We ask at which strain along [100] under uniaxial stress the volume per atom of TaNO (P2_1/c) reaches 10.391 Å³, within 0.005 Å³, and answer this with LDA calculations in VASP. Runs are available at -0.75, 0, +0.75 and +1.5 % and at no other settings.

Beginning at +1.5 %, we find 10.500 Å³. The value so far is too high. Since stretching a crystal usually gives it more volume, the next run moved to 0 %, which gave 10.427 Å³. Following a straight line through the two most recent runs, we expect the target around -0.74 %. At -0.75 %, the nearest available setting, we obtain 10.392 Å³. That result lies within the tolerance, and no further runs were needed. The search took three runs in total.